# Screening crystals of space group Amm2 for a target density

Target: a density of 4.773 g/cm³, within 0.200 g/cm³, among 11 crystals of space group Amm2. Each candidate is calculated separately with SevenNet-l3i5 in SevenNet. The candidates, with their mean atomic mass, which is known already:

```
candidate    mean atomic mass (u)
Cu5AuSn2                     94.0
Si3SnC4                      31.4
IrWO5                        65.2
CaTi2PbTeO5                  55.1
Al4SbAs3                     56.8
RbTaO3                       62.9
RuWO5                        52.1
GaIn3As3P                    83.7
Y2AlRe2Sb                   116.5
In3BiAs3P                   101.1
KNa2Se3                      53.7
```

Among crystals of space group Amm2, a higher mean atomic mass has mostly gone with a higher density in earlier results, so the search uses that as a guide.

1. I started with Y2AlRe2Sb, which gives a density of 9.087 g/cm³.
2. That's too high, so next is a crystal with a lower mean atomic mass: RbTaO3, at 62.9 u. It gives 7.605 g/cm³.
3. Too high. Going to a lower mean atomic mass, I picked Si3SnC4 (31.4 u), which gives 4.407 g/cm³.
4. Too low. Going to a higher mean atomic mass, I picked RuWO5 (52.1 u), which gives 6.398 g/cm³.

Nothing found after four runs. The goal was 4.773 g/cm³, and the results point to a mean atomic mass somewhere between 31.4 u and 52.1 u. No candidate left to try sits in that range. The nearest value came from Si3SnC4, with 4.407 g/cm³.